# Se (P3_121): reaching a target density by varying the share of Se replaced by Te

For Se (P3_121), the task is to find the share of Se replaced by Te at which the density comes to 6.17 g/cm³, give or take 0.07 g/cm³. The runs were done with r2SCAN+D3(BJ) in VASP. Since the calculations can only be done at 0, 33.3, 66.7, 83.3 and 100 %, the question really comes down to which of these settings gets closest.

At 66.7 %, the starting point, the result is 5.92 g/cm³. That is too low, and one run alone does not tell which way to go, so the second run is at 100 %. It gives 6.20 g/cm³. That is within the tolerance, so the search stops here.